For 9 crystals that contain cadmium, mBJ calculations in VASP 6.6.1 determine the band gap one crystal at a time until one matches 4.08 eV within 0.10 eV. Before these calculations, we relax all crystal structures with PBEsol.

Each candidate comes with a known mean atomic mass, listed below.

| candidate | mean atomic mass (u) |
|---|---|
| Zn3CdSe8 (R-3) | 78.4 |
| Y6AlGaCd2S14 (P3) | 54.3 |
| MgCdC2O6 (R-3) | 25.7 |
| CsCdP3O6 (R3) | 39.5 |
| ZnGa4CdO8 (F-43m) | 41.8 |
| Cd6Te5Se (P3m1) | 116.0 |
| CsCdAs3O6 (R3) | 51.5 |
| AlGaCdS4 (I-4) | 48.2 |
| Na2CdSe2 (Ibam) | 63.3 |

In earlier results, crystals that contain cadmium whose mean atomic mass is higher mostly show a band gap that is smaller. The choice of candidates relies on this.

1. For Zn3CdSe8, the first candidate, the calculation yields 1.51 eV.
2. That is too low, so the next candidate has a lower mean atomic mass: CsCdP3O6, at 39.5 u. It gives 5.19 eV.
3. A linear estimate through the last two results gives a mean atomic mass of about 51.2 u for the target. CsCdAs3O6, at 51.5 u, comes closest among those left and yields 4.08 eV.

This is the crystal the search looks for, so the search stops.